### Finding the strain along [100] under uniaxial stress that gives HfNb5N6 (C2/m) the wanted mean nearest-neighbour distance

Using r2SCAN in VASP, we look for the strain along [100] under uniaxial stress at which HfNb5N6 (C2/m) reaches a mean nearest-neighbour distance of 2.1751 Å, allowing 0.0005 Å either way. Only a fixed set of settings is available for runs, namely -3.6, -2.4, -1.2 and 0 %.

We start at 0 % and get 2.1835 Å. The value so far is too high. Since stretching a crystal usually moves its atoms apart, the next setting to try is -2.4 %, and it gives 2.1752 Å. This falls inside the tolerance, so the search is finished.